## Searching among crystals with the zinc-blende structure for a target minimum direct gap

Which of 10 crystals with the zinc-blende structure has a minimum direct gap of 4.593 eV, within 0.200 eV? The minimum direct gap is calculated for one candidate at a time, with revPBE in Quantum ESPRESSO. For each candidate, the mean nearest-neighbour distance has already been calculated. These values are collected in the following table.

| candidate | mean nearest-neighbour distance (Å) |
|---|---|
| BeS | 2.126 |
| ZnO | 2.015 |
| SiC | 1.898 |
| GeC | 2.005 |
| MgS | 2.484 |
| SnC | 2.210 |
| HfC | 2.201 |
| BN | 1.572 |
| InP | 2.597 |
| SiGe | 2.434 |

In earlier results for crystals with the zinc-blende structure, the mean nearest-neighbour distance and the minimum direct gap mostly move in opposite directions: a larger mean nearest-neighbour distance goes with a smaller minimum direct gap. This is used to select the next candidate.

The first candidate is HfC, and its minimum direct gap comes out as 0.389 eV. The result falls short of the target. The next candidate therefore has a smaller mean nearest-neighbour distance: BN (1.572 Å), which gives 8.791 eV. According to a straight line through the last two points, the target lies at a mean nearest-neighbour distance of about 1.886 Å. The remaining candidate closest to this is SiC (1.898 Å), giving 4.567 eV. Since this is within the tolerance, this crystal is the one that was looked for.